## Screening crystals that contain gold for a target volume per atom

The question is which of 13 crystals that contain gold reaches a volume per atom of 16.6 Å³, within 0.5 Å³. We answer it by calculating one candidate after the other with PBEsol in the unnamed plane-wave code. Before any calculation, we already know the mean atomic mass of each candidate, as listed below.

| candidate | structure | mean atomic mass (u) |
|---|---|---|
| PbAu2 | cubic Laves | 200.38 |
| AuW | zinc blende | 190.41 |
| RbAu | CsCl type | 141.22 |
| In2Au | cubic Laves | 142.20 |
| Cu2Au | Cmcm | 108.02 |
| AuSb2 | Pa-3 | 146.83 |
| TiAu | WC type | 122.42 |
| AgAu | WC type | 152.42 |
| Al2Au | antifluorite | 83.64 |
| BiAu2 | cubic Laves | 200.97 |
| Be5Au | F-43m | 40.34 |
| Zn3In2Au3 | P1 | 127.09 |
| Ga3Au10Sn3 | P1 | 158.44 |

We let earlier results for crystals that contain gold guide the choice. In those, a higher mean atomic mass mostly came with a larger volume per atom.

We begin with PbAu2, for which the calculation gives 21.0 Å³. Since we are above the target, we choose a crystal with a lower mean atomic mass. Ga3Au10Sn3, at 158.44 u, gives 19.1 Å³. A linear estimate from the last two results points to a mean atomic mass of about 103.26 u. Of those left, Cu2Au is nearest at 108.02 u. It gives 13.3 Å³. A straight line through the last two results puts the target at a mean atomic mass of about 136.71 u. Among the crystals left, RbAu comes nearest, with 141.22 u, and it gives 32.5 Å³. Joining the last two results by a straight line, we expect the target at a mean atomic mass near 113.73 u. The closest remaining candidate is TiAu (122.42 u), which gives 16.5 Å³. The search is finished, since this crystal comes close enough to 16.6 Å³. It took five runs.